The goal: among 8 films that contain tungsten, find a density of states near the Fermi level of 0.30 states/eV per atom. Within 0.02 states/eV per atom is fine. The density of states near the Fermi level comes from PBEsol, run in SIESTA, candidate by candidate. The table below shows the mean nearest-neighbour distance for each candidate. We have these from earlier calculations.

| candidate | crystal structure | film | mean nearest-neighbour distance (Å) |
|---|---|---|---|
| AlCoW(0001) | P3_112 | 8.5 Å | 2.49 |
| WO2(100) | rutile | 12.5 Å | 1.94 |
| TaWMo(100) | Fmm2 | 8.0 Å | 2.61 |
| InW(110) | – | 9 Å, In at the surface | 2.71 |
| Ti2Cu3W(11-20) | – | 8 Å, W at the surface | 2.42 |
| HfWN2(11-20) | P-6m2 | 3.7 Å | 2.04 |
| Fe3Co5W2(010) | – | 10 Å, W at the surface | 2.43 |
| CoW3Mo(100) | – | 13 Å, Co at the surface | 2.52 |

Earlier results for films that contain tungsten show a pattern. Those with a larger mean nearest-neighbour distance mostly have a higher density of states near the Fermi level. We use that to pick the next candidate. The first run is AlCoW(0001), and it gives 0.71 states/eV per atom. The value is too high, so we move to a smaller mean nearest-neighbour distance. We take HfWN2(11-20) (2.04 Å) and get 0.52 states/eV per atom. That's above the target. We go for a smaller mean nearest-neighbour distance: WO2(100), with 1.94 Å. Result: 0.29 states/eV per atom. This crystal fits. The search ends here.